Solution: choosing among crystals of three elements by density of states near the Fermi level

The task is to find, among 13 crystals of three elements, a crystal whose density of states near the Fermi level is 0.429 states/eV per atom to within 0.040 states/eV per atom. The density of states near the Fermi level is computed with WC in PySCF 2.15.1, one crystal after another. The structures used here were not relaxed with the same method: they had been relaxed with r2SCAN beforehand. Below is the mean atomic mass of each candidate, known before the search starts.

| candidate | structure | mean atomic mass (u) |
|---|---|---|
| GaInN2 | P-6m2 | 53.1 |
| La2Ag3Pt3 | Amm2 | 148.3 |
| Ga3AsN2 | P3m1 | 52.0 |
| PdIrGe | P4/nmm | 123.8 |
| Ga2PN | P3m1 | 46.1 |
| CuIrMo2 | P4mm | 111.9 |
| ZnPbS2 | P4mm | 84.2 |
| TiWSi2 | Pmm2 | 72.0 |
| Cd3Te2Se | P-3m1 | 111.9 |
| ZnPbSe2 | P4mm | 107.6 |
| CuPtMo2 | P4mm | 112.6 |
| CuRuMo2 | P4mm | 89.1 |
| Nb2AsC | P6_3/mmc | 68.2 |

For crystals of three elements, earlier results suggest a simple rule: a higher mean atomic mass usually means a higher density of states near the Fermi level. We let this rule steer the search.

1. We start with Nb2AsC and obtain 0.349 states/eV per atom.
2. As the value falls short of the target, the next candidate is chosen with a higher mean atomic mass. This is TiWSi2 (72.0 u), which yields 0.409 states/eV per atom.

We have found the crystal we were looking for, after two runs.